Control of minimum direct gap in Si (diamond) by biaxial strain in the (001) plane

The objective is a minimum direct gap of 2.425 eV for Si (diamond), to within 0.007 eV, by adjusting the biaxial strain in the (001) plane. Each run is a PBEsol calculation in VASP 6.6.1. Only the following settings can be evaluated: -2.4, -1.6, -0.8 and 0 %.

An initial run is made at 0 % and gives 2.517 eV. With the first run at the limit of the range giving too high a value, the remaining settings all lie on one side of it. Of these, -0.8 % is taken next. The result is 2.470 eV. Using a linear estimate from the last two runs, the target lies at about -1.57 %. The nearest available setting, -1.6 %, gives 2.424 eV. The result is close enough to the target, and the search stops after three runs.

The runs described above are listed below in the order in which they were made.

```json
[
  {"strain (%)": 0, "minimum direct gap (eV)": 2.517},
  {"strain (%)": -0.8, "minimum direct gap (eV)": 2.470},
  {"strain (%)": -1.6, "minimum direct gap (eV)": 2.424}
]
```